To find which of 11 crystals that contain platinum has a density of 11.863 g/cm³ within 0.300 g/cm³, I calculated the density for one candidate at a time with r2SCAN-L in VASP.

The table below gives the known mean atomic mass of each candidate.

| candidate | structure | mean atomic mass (u) |
|---|---|---|
| NiPt | P4/mmm | 126.89 |
| Cd4CuPt | P4/mmm | 118.04 |
| Al3NiCuPt | P4mm | 66.38 |
| FeNiPt2 | P4/mmm | 126.17 |
| PtSi | Pnma | 111.58 |
| TaAg2Pt2 | Cm | 157.37 |
| V7Pt | Im-3m | 68.96 |
| TiPt | CsCl type | 121.47 |
| PtRu | CsCl type | 148.07 |
| Ta3Pt | Pm-3n | 184.48 |
| Al4Ni3Pt | Cmmm | 59.89 |

Looking at earlier results for crystals that contain platinum, the ones with a higher mean atomic mass mostly show a higher density, so the mean atomic mass serves as a guide in the choice.

The first candidate is FeNiPt2, and its density comes out at 15.265 g/cm³.

Too high. A lower mean atomic mass should help, so V7Pt is next, with a mean atomic mass of 68.96 u, and it gives 8.489 g/cm³.

A linear estimate from the last two results suggests a mean atomic mass of about 97.45 u. Among those left, PtSi is closest with 111.58 u. Its result is 12.061 g/cm³.

So this crystal is the one, found after three runs.